The task is to find, among 11 films that contain oxygen, one with an electron affinity of 1.091 eV, give or take 0.100 eV. Candidates are calculated one by one with HSEsol in VASP 6.6.1. Each structure had first been relaxed with HSE06, a separate method from that used for the calculations themselves. The band gap of every candidate is known from earlier calculations and is listed here.

```
candidate         crystal structure    film  band gap (eV)
KTlO(010)                      C2/m   5.4 Å          1.496
ZnAlNO(100)                  Pca2_1  13.7 Å          2.963
Ga2O3(010)                     Pbcn  10.0 Å          2.641
TaNO(100)                    P2_1/c  14.7 Å          2.656
NbAlO4(010)                P2_12_12   9.9 Å          3.905
CaAl2O4(010)                 P2_1/m   7.5 Å          5.371
ZnMoO4(001)                    P2/c   9.7 Å          4.622
GaSiO3(11-20)                 P-31m   7.0 Å          4.626
Mg2ZnCdO4(11-20)               P3m1   5.0 Å          3.063
SnO2(101)                    rutile   5.3 Å          2.370
SiO2(101)                    rutile   9.0 Å          6.081
```

For films that contain oxygen, past results indicate that the band gap and the electron affinity tend to move in opposite directions. A larger band gap therefore points to a smaller electron affinity, which informs the next choice. For Mg2ZnCdO4(11-20), the first crystal calculated, the electron affinity is 3.345 eV. Since the value is above the target, a crystal with a larger band gap comes next. CaAl2O4(010), whose band gap is 5.371 eV, yields 1.050 eV. With that result, the search has found its crystal, after two runs.